We look for a crystal with a density of states at the Fermi level of 0.818 states/eV per atom, within 0.030 states/eV per atom, among 8 crystals of three elements. Each candidate is calculated separately with MS2, using VASP. The crystal structures used here had been relaxed beforehand with PBEsol.

For all candidates, the mean atomic mass is known in advance, as shown below.

| candidate | structure | mean atomic mass (u) |
|---|---|---|
| AgHg2N | P4/mmm | 130.76 |
| In2AgN | P4/mmm | 87.88 |
| La3ScIn4 | I4mm | 115.12 |
| LiLa3In4 | I4mm | 110.37 |
| CaLa3In4 | I4mm | 114.51 |
| Na2AgN | P4/mmm | 41.96 |
| LaCo2As2 | I4/mmm | 81.32 |
| TaNbN2 | P-6m2 | 75.47 |

In earlier results for crystals of three elements, candidates with a higher mean atomic mass have mostly had a higher density of states at the Fermi level. This is used here to narrow the choice.

1. Starting with CaLa3In4, we obtain 0.921 states/eV per atom.
2. The value is above the target. The next candidate therefore has a lower mean atomic mass: LiLa3In4, at 110.37 u, gives 0.837 states/eV per atom.

This crystal is therefore the one that was looked for, and the search ends here.